Calculations with PBEsol in Quantum ESPRESSO, done one candidate at a time, were used to find which of 9 crystals that contain magnesium has a band gap of 0.441 eV, within 0.090 eV. Each candidate already has a calculated formation energy from earlier work. These are the values:

```
candidate     structure  formation energy (eV/atom)
MgNiSb     half-Heusler                      -0.410
MgZnCd2O4          P3m1                      -1.492
Mg2HgTe3           P3m1                      -0.581
Ba2MgWS6          Fm-3m                      -1.295
Mg2SiGeO6          C2/m                      -2.407
MgSn4O5          P6_3mc                      -1.283
Mg5Zn              P2/m                      -0.005
Mg2ZnO3          I4/mmm                      -2.316
BaMg2          P6_3/mmc                      -0.103
```

In crystals that contain magnesium, the formation energy and band gap have mostly moved in opposite directions in earlier results: a higher formation energy, a smaller band gap. That is used to pick the next candidate. Mg2ZnO3 first: 2.371 eV. Too high. Moving to a higher formation energy, I ran MgSn4O5 (formation energy -1.283 eV/atom) and got 0.390 eV. That is close enough to 0.441 eV to be within the tolerance, so this crystal is the one sought.